### BN (zinc blende): finding the thickness of a film with (110) faces that gives a chosen ionisation energy

We seek the thickness of a film with (110) faces at which the ionisation energy of BN (zinc blende) comes to 7.88 eV, within 0.01 eV. Each run is a calculation with PBE0@PBE in GPAW 26.7.0. A separate relaxation with PBEsol supplied the crystal structures. Only the settings 5.1, 7.6, 10.2 and 12.7 Å can be computed.

The search starts at 5.1 Å, where the value is 7.80 eV. With the first run at the edge of the range and its value too low, one side of the range is closed. The next run is at 7.6 Å. Its value is 7.88 eV. This lies within the tolerance. The search ends here.